Search over 10 crystals of space group Cm for a volume per atom of 27.65 Å³ within 0.80 Å³. Method: PET-OMat-S in UPET, one candidate per run. The table gives the known mean atomic mass for every candidate.

| candidate | mean atomic mass (u) |
|---|---|
| ZnCdHgTe3 | 127 |
| GeSnTeS | 88 |
| CdAg2PbTeS3 | 95 |
| Sn2Sb2Te4Se | 119 |
| GaIn3Sb3As | 107 |
| MgCd2Co3O6 | 43 |
| Al4GaAs5 | 55 |
| SiGeSn2N4 | 49 |
| BiSb3Te4Se2 | 124 |
| TaNbAs2P2 | 81 |

Earlier results for crystals of space group Cm show that those with a higher mean atomic mass mostly have a larger volume per atom. This guides the choice.

1. For MgCd2Co3O6, tried first, the volume per atom comes out at 13.73 Å³.
2. Too low, hence CdAg2PbTeS3, with mean atomic mass 95 u, which is higher. It gives 28.11 Å³.

This is the crystal sought. The search took two runs.